To establish the strain along [110] under uniaxial stress at which the volume per atom of MgCu4Sn (F-43m) equaled 14.038 Å³ to within 0.010 Å³, a series of PBEsol calculations was run in VASP. Only the settings -2, -1, 0, +1 and +2 % were available for the calculations.

The search began at +2 %, which gave 14.246 Å³.
The value obtained so far was too high. Since stretching a crystal usually gives it more volume, the search moved to +1 %, which gave 14.174 Å³.
Drawing a straight line through the last two points gave an estimate of about -0.9 %. The nearest available setting was -1 %, which gave 14.037 Å³.
This met the target of 14.038 Å³ within the tolerance, completing the search after three runs.

All runs described above are listed below in the order in which they were carried out.

\begin{tabular}{lr}
\hline
strain (\%) & volume per atom (Å³) \\
\hline
2 & 14.246 \\
1 & 14.174 \\
-1 & 14.037 \\
\hline
\end{tabular}